Biaxial strain in the (001) plane required for a chosen density in Fe3Co4Pd (Pm)

Target: a density of 8.898 g/cm³ for Fe3Co4Pd (Pm), to within 0.006 g/cm³, by varying the biaxial strain in the (001) plane. Calculations were done with PET-OMat-S in UPET. We can carry out calculations at -1.5, -0.75, 0, +0.75 and +1.5 %, and at no other settings.

Starting at 0 %, we obtain 8.868 g/cm³. The value so far is too low. Since stretching a crystal usually lowers its density, the next run uses -0.75 %, which gives 8.896 g/cm³. That is close enough: 8.896 g/cm³ at -0.75 %, against a target of 8.898 g/cm³.